Calculations with PBE in Quantum ESPRESSO are used to find which of 13 films that contain aluminium has a band gap of 2.7 eV, within 0.1 eV. They are made for one candidate at a time.

The following table gives, for each candidate, the mean nearest-neighbour distance obtained in earlier calculations.

```json
[
  {"candidate": "YScAlN3(11-20)", "crystal structure": "P3m1", "film": "9.6 Å", "mean nearest-neighbour distance (Å)": 2.051},
  {"candidate": "TiAlNi2(110)", "crystal structure": "Heusler", "film": "4.2 Å", "mean nearest-neighbour distance (Å)": 2.407},
  {"candidate": "TaAlO4(010)", "crystal structure": "Pbcn", "film": "11.4 Å", "mean nearest-neighbour distance (Å)": 1.846},
  {"candidate": "AlPt(101)", "crystal structure": "P4/mmm", "film": "12.8 Å", "mean nearest-neighbour distance (Å)": 2.612},
  {"candidate": "Sc2AlN3(001)", "crystal structure": "I4/mmm", "film": "19.6 Å", "mean nearest-neighbour distance (Å)": 2.084},
  {"candidate": "Al5Ni2Cu3(110)", "crystal structure": "P4/mmm", "film": "8.3 Å", "mean nearest-neighbour distance (Å)": 2.504},
  {"candidate": "Al2In2SbP3(11-20)", "crystal structure": "–", "film": "8 Å, Sb at the surface", "mean nearest-neighbour distance (Å)": 2.433},
  {"candidate": "AlN(10-10)", "crystal structure": "wurtzite", "film": "16.3 Å", "mean nearest-neighbour distance (Å)": 1.866},
  {"candidate": "AlGaO3(11-20)", "crystal structure": "R3c", "film": "7.4 Å", "mean nearest-neighbour distance (Å)": 1.858},
  {"candidate": "Sc2Al(10-10)", "crystal structure": "P6_3/mmc", "film": "12.7 Å", "mean nearest-neighbour distance (Å)": 2.879},
  {"candidate": "Al3Sn2(111)", "crystal structure": "–", "film": "12 Å, Sn at the surface", "mean nearest-neighbour distance (Å)": 2.855},
  {"candidate": "AlGaIn2N4(010)", "crystal structure": "Cm", "film": "8.4 Å", "mean nearest-neighbour distance (Å)": 1.955},
  {"candidate": "AlAg(100)", "crystal structure": "P2/m", "film": "3.7 Å", "mean nearest-neighbour distance (Å)": 2.668}
]
```

Among films that contain aluminium, a larger mean nearest-neighbour distance has mostly gone together with a smaller band gap in earlier results, and the search makes use of this.

We begin with AlGaIn2N4(010) and obtain 0.8 eV.

To bring the value up, we move to a smaller mean nearest-neighbour distance and take TaAlO4(010), at 1.846 Å. The calculation gives 3.4 eV.

A linear estimate from the last two results places the target near a mean nearest-neighbour distance of 1.875 Å. The closest candidate left is AlN(10-10), with 1.866 Å. It yields 2.7 eV.

Since the result is within the tolerance, the search has found its crystal.